For ZnS (wurtzite), the pressure is sought at which the minimum direct gap equals 2.39 eV, with a tolerance of 0.02 eV. The values are obtained from calculations with PBE+D3 in PySCF 2.15.1. The atomic positions and cell shapes were taken from earlier relaxations carried out with PBEsol. For this purpose, computations are limited to the values 0, 2.5, 5 and 7.5 GPa.

The first run, at 5 GPa, gives 2.53 eV.

The result lies above the target. Since one run alone does not show which way to go, a further calculation follows at 2.5 GPa. It yields 2.40 eV.

The target is thereby reached within the tolerance, and the search closes after two runs.